**Hf2TeSe2S (single layer): the share of Hf replaced by Zr needed for a target ionisation energy**

At which share of Hf replaced by Zr does the ionisation energy of Hf2TeSe2S (single layer) reach 5.387 eV, within 0.006 eV? r2SCAN calculations in VASP 6.6.1 answer this. Only the settings 0, 25, 50, 75 and 100 % can be computed.

At 50 %, the first run yields 5.332 eV.

Below the target, and with one run the way to go is unclear. The run at 100 % gives 5.390 eV.

This is within the tolerance, so the search ends.

An interpolation between runs puts the setting for exactly 5.387 eV near 97.4 %.